### Searching crystals of space group Cm for a target band gap

One at a time, 14 crystals of space group Cm are calculated with HSE06@PBE in GPAW 26.7.0 until one reaches a band gap of 0.6 eV, within 0.1 eV. The geometries used here were relaxed with PBE in an earlier step.

Each candidate's mean atomic mass is known in advance and listed below.

```
candidate	mean atomic mass (u)
Ge2SnTe3	107.8
Ca4LiGaAs4	53.7
Al5GaAs4P2	47.2
Li4GeCS6	25.4
AlInB4N6	22.4
Zn6SnTe6Se	96.8
MgCd5O6	56.9
Ga8SbP7	56.0
Al6Sb2As3P	55.1
AlGa4Sb2P3	64.2
K8Ag2Au2BiSb3	93.5
YAlGa2N4	38.9
Na5Sb5P6H2	50.6
Y2Al3GaN6	34.4
```

Among crystals of space group Cm, earlier results link a higher mean atomic mass to a smaller band gap in most cases. The search uses this. For Ga8SbP7, the first candidate, the band gap comes out as 0.9 eV. Since the result lies above the target, AlGa4Sb2P3 comes next, with a higher mean atomic mass of 64.2 u. Its value is 1.1 eV. Contrary to the rule, the result for AlGa4Sb2P3 is further from the target. Other factors besides the mean atomic mass play a part, and the search proceeds. A higher mean atomic mass should lower the result, so Zn6SnTe6Se (96.8 u) follows and gives 0.6 eV. That matches the target of 0.6 eV, so this is the crystal sought. The search ends after three runs.